## Finding the biaxial strain in the (0001) plane that gives Sr2BBrN2 (R-3m) a target band gap

At which biaxial strain in the (0001) plane does the band gap of Sr2BBrN2 (R-3m) reach 3.00 eV, within 0.01 eV? We answer this with revPBE+D3(BJ) calculations in SIESTA 5.4.2. We can only run the calculation at the following settings: -3, -2, -1 and 0 %.

The first run, at 0 %, gives 2.76 eV. The first run used a setting at one end of the range, and its value came out too low. That leaves only settings on one side, so the next run uses −1 %, which gives 2.84 eV. A straight line through the last two runs reaches the target at about −3.0 %. The nearest setting available is −3 %, and it gives 3.00 eV. This is close enough to 3.00 eV, so the search is complete after three runs.